Of 14 crystals of three elements, the one whose mean nearest-neighbour distance equals 2.0787 Å to within 0.0300 Å is to be identified. Calculations are done singly, with PET-OMat-S using UPET.

As a guide, the mean atomic mass of each candidate is tabulated below.

| candidate | structure | mean atomic mass (u) |
|---|---|---|
| Si2Sn3Pb3 | Pmm2 | 129.2 |
| Ta2Nb3N5 | P-6m2 | 71.1 |
| NaPN2 | I-42d | 20.5 |
| TiMoN | Cmmm | 52.6 |
| CsCaF3 | cubic perovskite | 46.0 |
| Zr3NiSi4 | Pm | 55.6 |
| Sc3InN4 | P4/mmm | 38.2 |
| La2MgIn9 | P-3m1 | 111.3 |
| Ta2GaC | R3m | 110.9 |
| AlWN2 | P-3m1 | 59.7 |
| Si5GeC2 | Cm | 29.6 |
| Co3Ni3Pt2 | P4mm | 92.9 |
| Fe4Ni3Pt | P4/mmm | 74.3 |
| CuInS2 | P-4m2 | 60.6 |

The choice is guided by a trend seen in earlier results for crystals of three elements: where the mean atomic mass is higher, the mean nearest-neighbour distance is mostly larger as well.

1. The first calculation, for Ta2Nb3N5, yielded 2.2360 Å.
2. The value lies above the target. The next calculation was for AlWN2, which has a lower mean atomic mass (59.7 u), and the result was 2.0688 Å.

This identifies the crystal in question, and no further candidates were examined.